Target: an effective hole mass of 0.16 mₑ, within 0.01 mₑ, among 12 crystals of space group I-4. Candidates are computed in turn with LDA in CP2K.

Earlier calculations already provide the band gaps of the candidates, shown here:

\begin{tabular}{lr}
\hline
candidate & band gap (eV) \\
\hline
Zn2GePbP4 & 0.6 \\
ZnGa2Te4 & 0.9 \\
ZnAlGaSe4 & 1.8 \\
Zn2SiGeP4 & 1.1 \\
LaYV2O8 & 2.7 \\
Mg2SiGeAs4 & 1.2 \\
MgAg2GeSe4 & 0.3 \\
Si9Sn & 0.5 \\
Si4SnC5 & 1.6 \\
AlGaAg2Se4 & 0.6 \\
Si4GeC5 & 1.5 \\
AlGaAg2Te4 & 0.7 \\
\hline
\end{tabular}

The choice is guided by earlier results for crystals of space group I-4: a larger band gap has mostly come with a larger effective hole mass.

1. Starting with AlGaAg2Se4, the calculated effective hole mass is 0.19 mₑ.
2. This is too high. The next candidate should have a smaller band gap. Si9Sn, at 0.5 eV, gives 0.22 mₑ.
3. Against the rule of thumb, Si9Sn lands further from the target. The band gap alone does not decide the result, and the search continues. To come down, the next choice is MgAg2GeSe4, whose band gap of 0.3 eV is smaller. It gives 0.15 mₑ.

The result meets the target of 0.16 mₑ, which ends the search with this crystal.